Locating a required change in volume per atom among zirconium-doped crystals that contain oxygen

This search aims to identify, among 14 zirconium-doped crystals that contain oxygen, one whose change in volume per atom equals 0.79 % within 0.10 %. The change in volume per atom of each candidate is computed individually with PBEsol in VASP 6.6.1.

The following table gives, for each candidate, the distance to the site's neighbours taken from earlier calculations.

| candidate | crystal structure | defect | mean distance to neighbours (Å) |
|---|---|---|---|
| BaTiO3 | cubic perovskite | Zr-doped, cell of 40 atoms | 2.0769 |
| LuYO3 | P3m1 | Zr-doped, +1% biaxial strain in the (0001) plane, cell of 30 atoms | 2.1266 |
| YTaO4 | C2/c | Zr-doped, cell of 24 atoms | 2.2382 |
| Al3InO6 | R3 | Zr-doped, cell of 40 atoms | 2.0874 |
| NbCuO3 | R-3c | Zr-doped, cell of 40 atoms | 2.0937 |
| NaScO2 | I4_1/amd | Zr-doped, cell of 32 atoms | 2.1537 |
| Sr2TiTaO6 | I4/m | Zr-doped, cell of 40 atoms | 2.0697 |
| Ba2HfTiO6 | Fm-3m | Zr-doped, cell of 40 atoms | 2.0964 |
| Sc2AlInO6 | R3 | Zr-doped, cell of 40 atoms | 2.0913 |
| LiPb2BiO6 | R3 | Zr-doped, cell of 30 atoms | 2.1080 |
| LuH3O3 | P6_3 | Zr-doped, cell of 28 atoms | 2.4644 |
| NbPO5 | P4/nmm | Zr-doped, cell of 28 atoms | 2.0357 |
| MgTi2CdO6 | R3 | Zr-doped, cell of 40 atoms | 2.0898 |
| GaIn3O6 | R3 | Zr-doped, cell of 40 atoms | 2.1264 |

Among zirconium-doped crystals that contain oxygen, earlier results indicate that a larger distance to the site's neighbours mostly goes with a smaller change in volume per atom. The search uses this as a guide.

1. The first calculation concerns Zr-doped LiPb2BiO6. Its change in volume per atom comes out at −1.17 %.
2. This is below the target, so a crystal with a smaller distance to the site's neighbours is taken next. The choice is Zr-doped NbPO5, whose distance to the site's neighbours is 2.0357 Å, and it gives 1.84 %.
3. A linear estimate through the last two points indicates a distance to the site's neighbours of about 2.0609 Å for the target. The remaining candidate nearest to this is Zr-doped Sr2TiTaO6, at 2.0697 Å, which gives 0.73 %.

The calculation for Zr-doped Sr2TiTaO6 gives 0.73 %, which meets the target of 0.79 %. In total, three runs were required.